# Search over biaxial strain in the (001) plane for a chosen mean nearest-neighbour distance of Ti3SiO8 (C2/m)

I want the biaxial strain in the (001) plane that brings the mean nearest-neighbour distance of Ti3SiO8 (C2/m) to 1.8882 Å, within 0.0007 Å, and I find it through rigid-ion Morse calculations in LAMMPS. In this workflow I am limited to the settings -0.8, 0, +0.8 and +1.6 %.

At 0 %, the first calculation yields 1.8842 Å. So far the result has been too low. Stretching a crystal usually moves its atoms apart, which is why I chose +1.6 % for the next run. The result was 1.8930 Å. From the last two runs, a linear estimate gives roughly +0.73 %. I use +0.8 %, as close as the settings allow, and get 1.8885 Å. The value is within the tolerance, which completes the search in three runs.